The aim of this series of runs is to find the pressure at which the minimum direct gap of Al3Ga2P5 (I-4m2) reaches 1.84 eV, within 0.01 eV. Each run is an SCAN calculation in VASP. Because runs are possible only at 0, 1.5, 3, 4.5 and 6 GPa, any setting outside this list lies beyond what the data set can address.

The search begins at 0 GPa, where the result is 1.89 eV.

The search began at one end of the settings, where the result turned out too high. Only one direction was left open after that, and the following run, at 3 GPa, gave 1.84 eV.

As this lies within the tolerance of the target, the search ended at this point.